This section looks for the pressure that gives Al3NiRu (I4mm) a lattice parameter a of 3.0701 Å, within 0.0020 Å. All runs use PBE in VASP 6.6.1. Calculations are available only at 0, 2.5, 5 and 7.5 GPa.

The first run is at 0 GPa. It gives 3.0860 Å. A result that is too high calls for a change of setting. The change is chosen because pressure usually shortens the lattice parameters. 5 GPa is taken next. It yields 3.0564 Å. The last two runs define a straight line. It meets the target at about 2.7 GPa. The next run is at 2.5 GPa, the nearest available setting, and gives 3.0708 Å. The result matches the target of 3.0701 Å within the tolerance. No further run is needed.